Finding the pressure that gives Ta3AlCo8 (C2/m) a target mean nearest-neighbour distance

We look for the pressure at which Ta3AlCo8 (C2/m) has a mean nearest-neighbour distance of 2.5447 Å, within 0.0008 Å, and run EAM calculations in LAMMPS to find it. For this question, the data set offers runs at 0, 1.5, 3 and 4.5 GPa and nowhere else.

A first run at 0 GPa returns 2.5557 Å. The current value is too high, and pressure usually brings the atoms closer together. The search therefore continues with 1.5 GPa, where it finds 2.5501 Å. A straight line through the last two runs reaches the target at about 2.9 GPa. The nearest available setting is 3 GPa, which gives 2.5448 Å. This value falls within the tolerance of the target, so the search ends here after three runs.